# Search for the strain along [001] under uniaxial stress that yields a specified mean nearest-neighbour distance in TiVSi2 (Cmmm)

For TiVSi2 (Cmmm), the strain along [001] under uniaxial stress is sought at which a mean nearest-neighbour distance of 2.529 Å is obtained, with a tolerance of 0.002 Å. All runs were carried out with PBEsol in CP2K. Runs are possible at -1.5, 0, +1.5 and +3 % only, and no other settings were considered.

The first calculation, at 0 %, gives 2.507 Å. It is known that stretching a crystal usually moves its atoms apart. With the value so far too low, +3 % was therefore calculated next, giving 2.528 Å. The target value, 2.529 Å, is thus reached within the tolerance, and the search was stopped.